### Screening crystals of space group R3m for a target elastic constant C44

Calculations with EAM in LAMMPS are used to identify which of 13 crystals of space group R3m has an elastic constant C44 of 53.8 GPa, within 1.0 GPa. The candidates are treated one at a time.

The following table lists the mean nearest-neighbour distance of the candidates, taken from earlier calculations.

```
candidate  mean nearest-neighbour distance (Å)
Ta2Co9Mo                                2.5550
FeCo2Pd2                                2.5581
CoCu2Ag2                                2.6429
CoNi3Pd4                                2.5997
CoNi2Pt                                 2.5031
Co2Ni3Cu2                               2.4959
Fe2Co2Pd                                2.5324
Fe4CoNi3                                2.5118
Fe2CoNi2                                2.5075
AlCoCu2                                 2.5627
AlCu2Pt                                 2.5217
Co2NiCu2                                2.5057
CoNi2Cu                                 2.4917
```

The choice is guided by earlier results for crystals of space group R3m, in which those with a larger mean nearest-neighbour distance mostly have a lower elastic constant C44. For Fe4CoNi3, the first candidate, the calculated elastic constant C44 is 43.5 GPa. Since the value is too low, a candidate with a smaller mean nearest-neighbour distance follows, namely Co2Ni3Cu2 with 2.4959 Å. The calculation gives 59.9 GPa. A straight line through the last two results puts the target at a mean nearest-neighbour distance of about 2.5018 Å. Of those left, CoNi2Pt comes nearest (2.5031 Å), and it gives 57.2 GPa. With the value too high, Fe2CoNi2 is chosen next for its larger mean nearest-neighbour distance of 2.5075 Å. Its result is 47.7 GPa. With the value too low, Co2NiCu2 is chosen next for its smaller mean nearest-neighbour distance of 2.5057 Å. Its result is 53.5 GPa. The target is reached with Co2NiCu2, whose calculated value is 53.5 GPa, after five runs.